I searched 11 crystals that contain chromium for one with a formation energy of −0.441 eV/atom, allowing 0.090 eV/atom either way. The formation energy of each candidate came from a separate PBEsol calculation in VASP.

We already have the mean nearest-neighbour distance of each candidate from previous calculations. They are:

| candidate | mean nearest-neighbour distance (Å) |
|---|---|
| CrRe2 (P-3m1) | 2.627 |
| CrAgS2 (R-3m) | 2.345 |
| MnCrF4 (Cmmm) | 2.023 |
| HfNbCrN3 (P3m1) | 2.137 |
| Nb2CrSi6 (C222) | 2.501 |
| Cr3Pt2Re3 (Amm2) | 2.534 |
| CrPdO2 (C2/m) | 1.964 |
| ZnCrFeHg (P4mm) | 2.612 |
| KEuHfCrO6 (F-43m) | 2.065 |
| CrFeCo4Ge2 (R-3m) | 2.429 |
| TaCrWN3 (P3m1) | 2.122 |

The choice is guided by earlier results for crystals that contain chromium: in those, a larger mean nearest-neighbour distance mostly came with a higher formation energy. Starting with CrPdO2, the calculated formation energy is −1.423 eV/atom. Too low, so the next choice is a crystal whose mean nearest-neighbour distance is larger. That is HfNbCrN3, at 2.137 Å, and it comes out at −1.244 eV/atom. That is too low, so the next candidate should have a larger mean nearest-neighbour distance: CrAgS2, with a mean nearest-neighbour distance of 2.345 Å. It gives −0.484 eV/atom. This crystal is the answer, since its result is within the tolerance of the target.